The search covers 12 crystals of space group R-3m that contain nitrogen, and ends when a candidate with a density of 6.2 g/cm³, within 0.2 g/cm³, is found. Each PET-OMAD-S calculation is done in UPET. For each candidate, the mean atomic mass is known in advance:

| candidate | mean atomic mass (u) |
|---|---|
| Nb5CN4 | 53 |
| Zr3Hf2N5 | 70 |
| Ta2Nb3N5 | 71 |
| Y2PN | 56 |
| GaInN2 | 53 |
| ScAl2GaN4 | 28 |
| Ti4NbN5 | 35 |
| Zr2CN | 52 |
| CdSiN2 | 42 |
| HfTiN2 | 64 |
| LaY4N5 | 56 |
| Ba2HN | 72 |

Earlier results for crystals of space group R-3m that contain nitrogen show that those with a higher mean atomic mass mostly have a higher density, which guides the choice of candidate. First, Ta2Nb3N5 is calculated: 11.2 g/cm³. This is too high, so a crystal with a lower mean atomic mass is tried next: Ti4NbN5, whose mean atomic mass is 35 u. It gives 6.2 g/cm³. That matches the target of 6.2 g/cm³, and the search stops after two runs.